### Candidate search by density of states near the Fermi level across crystals of space group Cm that contain carbon

Using VASP with SCAN, 14 crystals of space group Cm that contain carbon are screened one at a time for a density of states near the Fermi level of 0.357 states/eV per atom, within 0.020 states/eV per atom. All geometries come from an earlier relaxation with r2SCAN.

Listed below is the mean atomic mass of each candidate, known in advance.

| candidate | mean atomic mass (u) |
|---|---|
| TaW3C2N2 | 98.06 |
| Ta3NbCN3 | 86.22 |
| Si2GeSnC2 | 45.26 |
| TaMo3CN | 82.47 |
| Si5C3 | 22.06 |
| Ti3Ge3SnC | 61.53 |
| VW3MoC4N | 76.05 |
| Ta3Ge3SnC | 111.43 |
| Nb3WC2 | 81.10 |
| TiTa3Nb2C3 | 90.28 |
| Si3Sn2C3 | 44.71 |
| SiC | 20.05 |
| HfTiCN | 63.09 |
| ZrHfCN | 73.93 |

As earlier results for crystals of space group Cm that contain carbon show, a higher mean atomic mass usually means a higher density of states near the Fermi level. Candidates are chosen with this in mind. The first candidate is TaW3C2N2, and its density of states near the Fermi level comes out as 0.206 states/eV per atom. Since the result falls short, Ta3Ge3SnC is chosen for its higher mean atomic mass of 111.43 u. Result: 0.344 states/eV per atom. Target of 0.357 states/eV per atom met. This crystal is the one the search was after.